**Finding the share of Cl replaced by I that gives Cs4GeSnCl12 (R-3m) the wanted mean nearest-neighbour distance**

At what share of Cl replaced by I does the mean nearest-neighbour distance of Cs4GeSnCl12 (R-3m) come to 3.09 Å, within 0.02 Å? This is settled by calculations with the unnamed code using r2SCAN+D3(BJ)-ATM. Calculations are available only at 0, 8.3, 58.3, 91.7 and 100 %, so the answer has to be drawn from these settings.

The first run, at 58.3 %, gives 2.84 Å. The first value undershoots, and to learn which way to proceed a run at 100 % is added, which gives 3.10 Å. As this result falls within the tolerance around the target of 3.09 Å, the search stopped at this point. An interpolation between the runs places the exact value of 3.09 Å at about 98.40 %.